We look for the strain along [110] under uniaxial stress that brings the volume per atom of AlNi (CsCl type) to 11.81 Å³ (tolerance 0.01 Å³), using revTPSS in VASP 6.6.1. Runs are possible only at -2, -1, 0, +1 and +2 %.

A run at 0 % opens the search with 11.69 Å³. Because stretching a crystal usually gives it more volume, a value that is too low calls for a step toward +2 %. That run yields 11.81 Å³. This meets the target of 11.81 Å³ within the tolerance, and the search stops.